Calculations with r2SCAN in the unnamed plane-wave code were run for ZrAl4C4 (P-3m1) to find the pressure giving a mean nearest-neighbour distance of 2.0036 Å, within 0.0030 Å. Runs were limited to 0, 4, 8, 12 and 16 GPa, and the answer was sought among these settings only.

The first run, at 0 GPa, gave 2.0408 Å.

The result was too high, and it is known that pressure usually brings the atoms closer together. The search therefore moved to 8 GPa, which gave 2.0137 Å.

The last two runs, joined by a straight line, pointed to about 11.0 GPa. The next run was therefore made at 12 GPa, the nearest available setting, and gave 2.0017 Å.

That result was close enough to 2.0036 Å, so the search stopped after three runs.